The candidates are 14 crystals that contain lead. The goal is a maximum zone-centre phonon frequency without LO shift of 200.0 cm⁻¹, within 30.0 cm⁻¹. Each candidate is calculated separately with MACE-MPA-0 in MACE. Earlier calculations provide the starting data. The table lists the mean nearest-neighbour distance for each candidate.

| candidate | structure | mean nearest-neighbour distance (Å) |
|---|---|---|
| ZrTi2Pb3O9 | P4/mmm | 2.1530 |
| Ag2GePbSe4 | I-4 | 2.5602 |
| Li2PbO3 | Cmc2_1 | 1.9987 |
| Ca2ZrPbO6 | Fm-3m | 2.2606 |
| ZrPb2O6 | C222 | 2.0171 |
| Zr2HfPb3O9 | Pm | 2.1188 |
| Zn2FeRu3Pb2 | I4mm | 2.6628 |
| BaSrRuPbO6 | I-4 | 2.1586 |
| PtRhPb4 | Cmme | 2.9508 |
| CaZr2Pb2 | P4/nmm | 3.0976 |
| K2Si2Pb2O7 | P-3 | 1.9199 |
| FePb2O3 | Immm | 2.2036 |
| MgSn2PbO6 | P4/mmm | 2.1845 |
| Ta3Nb3Pb2 | Pmm2 | 2.7411 |

Earlier results for crystals that contain lead show that those with a larger mean nearest-neighbour distance mostly have a lower maximum zone-centre phonon frequency without LO shift. This guides the choice of candidates.

The search begins with Ta3Nb3Pb2, which gives a maximum zone-centre phonon frequency without LO shift of 152.3 cm⁻¹.

The value falls short of the target. A crystal with a smaller mean nearest-neighbour distance is chosen next: Zn2FeRu3Pb2, at 2.6628 Å. It gives 189.7 cm⁻¹.

This value, 189.7 cm⁻¹ for Zn2FeRu3Pb2, lies within the tolerance. The search is complete after two runs.